For 8 crystals that contain selenium, the question is which one has a maximum zone-centre phonon frequency without LO shift of 214.04 cm⁻¹ within 5.00 cm⁻¹. Runs use PET-OMAD-S+D3(BJ) with UPET 0.3.1, one crystal at a time. Earlier calculations give the mean nearest-neighbour distance of each candidate, listed below.

| candidate | mean nearest-neighbour distance (Å) |
|---|---|
| Cd5Te2Se2S (R3m) | 2.61 |
| Zn5Te2Se2S (R3m) | 2.42 |
| YHSe (P-6m2) | 2.40 |
| WSe2 (P6_3/mmc) | 2.51 |
| Hg5Te2Se2S (R3m) | 2.64 |
| SbAsTe2Se (R3m) | 2.86 |
| Zn2TeSe (R3m) | 2.46 |
| Mo5Te3Se7 (Cm) | 2.54 |

The candidates are crystals that contain selenium. Earlier results for crystals that contain selenium indicate that a larger mean nearest-neighbour distance mostly comes with a lower maximum zone-centre phonon frequency without LO shift, and this guides which candidate is tried.

First candidate: Mo5Te3Se7, giving 335.33 cm⁻¹. The result exceeds the target. Next is Cd5Te2Se2S, whose mean nearest-neighbour distance is larger at 2.61 Å, and it gives 284.66 cm⁻¹. This is too high, so a crystal with a larger mean nearest-neighbour distance is next: Hg5Te2Se2S, with 2.64 Å. It gives 260.71 cm⁻¹. Above target, so a larger mean nearest-neighbour distance is needed. SbAsTe2Se, at 2.86 Å, gives 194.49 cm⁻¹. The search did not find the wanted crystal. Its mean nearest-neighbour distance should fall between 2.64 Å and 2.86 Å, going by the rule followed and the results from four runs. No candidate left untried lies in that interval. The closest result was for SbAsTe2Se, with 194.49 cm⁻¹.